For Al3Ga5As8 (Cm), the pressure is sought that gives a lattice parameter c of 6.7290 Å, with a tolerance of 0.0100 Å. All runs use PBEsol in GPAW. The protocol allows calculations at 0, 2, 4 and 8 GPa and at no intermediate or further settings.

At 0 GPa the first result is 6.9408 Å. The current result is too high. It is known that pressure usually shortens the lattice parameters, so the search moves to 4 GPa, where the value is 6.8228 Å. A straight line through the last two runs reaches the target at about 7.2 GPa. The nearest available setting is 8 GPa, which gives 6.7262 Å. That lies within the tolerance, and no further runs are needed.